A target minimum direct gap among crystals that contain caesium

Target: a minimum direct gap of 2.19 eV, with a tolerance of 0.20 eV, from a pool of 15 crystals that contain caesium. We calculate candidates one by one with AM05 in SIESTA. Here is the mean atomic mass of every candidate, which we know beforehand.

<table>
<tr><th>candidate</th><th>structure</th><th>mean atomic mass (u)</th></tr>
<tr><td>CsMg4As2P</td><td>P4/mmm</td><td>51</td></tr>
<tr><td>CsPbI3</td><td>I4/mcm</td><td>144</td></tr>
<tr><td>CsS3Cl</td><td>R3m</td><td>53</td></tr>
<tr><td>Cs5Sr2Sb3</td><td>I4/mmm</td><td>121</td></tr>
<tr><td>CsPH2O4</td><td>P2_1/m</td><td>29</td></tr>
<tr><td>Cs2TaAgS4</td><td>Fddd</td><td>85</td></tr>
<tr><td>Cs2PtF6</td><td>Fm-3m</td><td>64</td></tr>
<tr><td>CsClO3</td><td>R3m</td><td>43</td></tr>
<tr><td>CsLiWO4</td><td>F-43m</td><td>55</td></tr>
<tr><td>CsNaSeO4</td><td>P-3m1</td><td>43</td></tr>
<tr><td>CsCu2Br3</td><td>Cmcm</td><td>83</td></tr>
<tr><td>Cs2PdF6</td><td>Fm-3m</td><td>54</td></tr>
<tr><td>CsYCdSe3</td><td>Cmcm</td><td>95</td></tr>
<tr><td>Cs2PNO6</td><td>Pm</td><td>41</td></tr>
<tr><td>CsK2Bi</td><td>Heusler</td><td>105</td></tr>
</table>

We can use what is known for crystals that contain caesium. In earlier results, those with a higher mean atomic mass mostly had a smaller minimum direct gap, so that is how we pick.

Starting with CsNaSeO4, we get 3.08 eV.

Too high. We move to a higher mean atomic mass and take Cs2PtF6, with 64 u, which gives 2.74 eV.

From the last two results, a straight line gives a mean atomic mass of about 98 u. Closest among the rest is CsYCdSe3 at 95 u, which gives 2.24 eV.

That is close enough to 2.19 eV. This crystal is the answer, and the search took three runs.